Calculations with PET-OMAD-S in UPET are used to locate the biaxial strain in the (0001) plane at which NbVN2 (P3m1) has a strain normal to the plane of 0.33 %, within 0.05 %. Calculations are available only at -1, -0.5, +0.5 and +1 %.

Beginning at +0.5 %, the calculation returns -0.23 %.

So far the value is too low. It is known that a crystal that is stretched in a plane usually gets thinner across it. The next run accordingly used -0.5 % and obtained 0.23 %.

Since the last step did not go far enough, the setting is advanced to -1 %, which yields 0.46 %.

The search ends without a suitable setting. The target 0.33 % lies between the results for the neighbouring settings -1 % and -0.5 %, but neither falls within the tolerance. The closest is -0.5 %, with 0.23 %, and a straight line between the two results reaches the target at about -0.72 %.